Screening crystals of space group Pnma for a target volume per atom

This search aims to find which of 9 crystals of space group Pnma reaches a volume per atom of 29.222 Å³, to within 1.000 Å³. The calculations use PBEsol in Quantum ESPRESSO 7.5, one crystal after another.

What is known beforehand is the mean atomic mass of each crystal, listed in the table below.

\begin{tabular}{lr}
\hline
candidate & mean atomic mass (u) \\
\hline
PbCl2 & 92.7 \\
LiO & 11.5 \\
RbBaI3 & 120.7 \\
Sc2SnO5 & 36.1 \\
BaSO3 & 43.5 \\
Ca2Cu & 47.9 \\
ZnSiO3 & 28.3 \\
RbSrI3 & 110.8 \\
RbCaI3 & 101.2 \\
\hline
\end{tabular}

Earlier results for crystals of space group Pnma offer a useful guide: among them, a higher mean atomic mass mostly goes with a larger volume per atom. That pattern shapes the choice of which candidate to try.

1. The first candidate is LiO, and its volume per atom comes out at 8.073 Å³.
2. The value lies below the target. A higher mean atomic mass is needed, and Ca2Cu, with 47.9 u, gives 28.996 Å³.

The search ends with Ca2Cu, which gives 28.996 Å³, close enough to 29.222 Å³, after two runs in all.